Search over thickness of a film with (110) faces for a target mean nearest-neighbour distance of ScAl (CsCl type)

At which thickness of a film with (110) faces does the mean nearest-neighbour distance of ScAl (CsCl type) reach 2.908 Å, within 0.001 Å? SevenNet-l3i5 calculations in SevenNet 0.13.0 are used to find out. No settings other than 7.1, 11.8, 16.6 and 21.3 Å can be run.

Starting from 7.1 Å gives 2.891 Å. Since the first run, at the extreme setting, came out too low, the search can only move in one direction. 11.8 Å comes next and gives 2.903 Å. The last step did not go far enough. Continuing in the same direction to 16.6 Å yields 2.905 Å. The last step helped but fell short. The run at 21.3 Å, further along, gives 2.908 Å. With the result this close to 2.908 Å, within the tolerance, no further runs are needed. The search took four runs.

The runs, in the order in which they were made:

```
thickness (Å)	mean nearest-neighbour distance (Å)
7.1	2.891
11.8	2.903
16.6	2.905
21.3	2.908
```